# Finding the strain along [001] under uniaxial stress at which NiPt3Si3Ge (Pm) reaches a target density

Which strain along [001] under uniaxial stress gives NiPt3Si3Ge (Pm) a density of 11.059 g/cm³? We accept results within 0.006 g/cm³. The calculations use UPET with PET-OMat-S. We can only run the calculation at 0, +1, +2 and +3 %. No other settings are available.

We start at +3 %. The result is 11.018 g/cm³. So far the result is too low. Because stretching a crystal usually lowers its density, the next setting is +1 %. It gives 11.098 g/cm³.

By a straight line through the last two runs, the target lies near +2.0 %. The nearest setting is +2 %. It yields 11.057 g/cm³. The value matches 11.059 g/cm³ within the tolerance, and no further run is needed.

All runs described above are listed here in order.

| strain (%) | density (g/cm³) |
|---|---|
| 3 | 11.018 |
| 1 | 11.098 |
| 2 | 11.057 |